**Finding the biaxial strain in the (0001) plane that gives Na2LiF3 (P-3m1) the wanted minimum direct gap**

We want to find the biaxial strain in the (0001) plane at which Na2LiF3 (P-3m1) has a minimum direct gap of 8.775 eV, give or take 0.020 eV. To find it, we run HSE06@PBE in GPAW. One thing to keep in mind: the structures were relaxed beforehand with a different method, PBE. The set of possible runs is limited to -2, -1, 0, +1 and +2 %.

The first run, at +2 %, gives 8.565 eV. So the opening run was at the edge of the range, and it gave too low a value. There is no room to go further out, which means every remaining candidate is on one side. We take +1 % next and get 8.665 eV. A linear estimate from the last two points puts the target near -0.1 %. So we go to 0 %, the closest available setting, and get 8.766 eV. So the result falls within the tolerance, and the search is finished after three runs.

Putting it all together, this table shows each run in the sequence we did them.

| strain (%) | minimum direct gap (eV) |
|---|---|
| 2 | 8.565 |
| 1 | 8.665 |
| 0 | 8.766 |